The target is an in-plane stress of 0.999 GPa for ZrHf2Se5S (P3m1), within 0.200 GPa. I varied the biaxial strain in the (0001) plane and calculated each setting with MACE-MPA-0+D3(BJ) in MACE 0.3.16. The settings available to me are -1.6, -0.8, +0.8 and +1.6 %, and nothing in between.

Starting at +1.6 %, I got 1.977 GPa. Right now the value is too high. Since more stretching needs more tensile stress, I moved to -0.8 %. The value there is -1.094 GPa. A straight line through the last two runs reaches the target at about +0.84 %. The nearest available setting is +0.8 %, which gives 1.020 GPa. That is close enough to the target of 0.999 GPa, and I stopped there.